### Adjustment of pressure to reach a target linear thermal expansion coefficient at 300 K in LiI (rock salt)

To establish the pressure that gives LiI (rock salt) a linear thermal expansion coefficient at 300 K of 33.70 ×10⁻⁶/K, within 1.00 ×10⁻⁶/K, a series of PBEsol calculations is run in VASP. Calculations are available only at 0, 1.5, 3 and 6 GPa.

A first calculation at 0 GPa yields 45.88 ×10⁻⁶/K. A value that is too high at the very edge of the range leaves only one direction open. Accordingly, 1.5 GPa is tried next, with a result of 33.68 ×10⁻⁶/K. This satisfies the tolerance. The search therefore ends, having required two runs in total.